Target: a band gap of 2.126 eV for LiO (P6_3/mmc), with a tolerance of 0.005 eV. We vary the pressure and calculate each case with PBEsol in VASP. The settings we can actually compute are 0, 1.5, 3, 4.5 and 6 GPa, and no others.

At 0 GPa the result is 2.113 eV.

The first run used a setting at the end of the range. Its result was too low. Only settings on one side remain. The next run uses 1.5 GPa. It gives 2.136 eV.

The two neighbouring settings 0 GPa and 1.5 GPa give results on either side of 2.126 eV, and both are outside the tolerance. 1.5 GPa is the nearer of the two, with 2.136 eV. If we connect the two results with a straight line, it meets 2.126 eV at about 0.8 GPa.